# Search among crystals that contain cobalt for a target density

Target: a density of 6.03 g/cm³, within 0.10 g/cm³. Candidates: 11 crystals that contain cobalt. Each is calculated in turn with vdW-DF3-opt2 in Quantum ESPRESSO 7.5.

The mean atomic mass is available for all candidates. The table shows it.

```
candidate    structure  mean atomic mass (u)
CoGe2           I4/mmm                 68.06
GaCo         CsCl type                 64.33
Al3Co4SiGe4      I-42m                 52.94
AlCo4Si3Ge4      I-42m                 53.12
CoGe2           I4/mcm                 68.06
AlCoGe          P4/nmm                 52.85
CoPtO2            R-3m                 71.50
Co2CuPtO4         P2/m                 55.06
AlCo2SiGe2       P-4m2                 53.03
Co2CuPtO4         P2/c                 55.06
CoCuO2            R-3m                 38.62
```

For crystals that contain cobalt, earlier results link the mean atomic mass to the density. A higher mean atomic mass mostly means a higher density. Candidates are chosen accordingly.

Run 1: GaCo. Result: 9.21 g/cm³.

Since the value is too high, AlCoGe follows. Its mean atomic mass of 52.85 u is lower. The calculation gives 5.97 g/cm³.

Its value meets the target of 6.03 g/cm³ within the tolerance. The search stops with this crystal.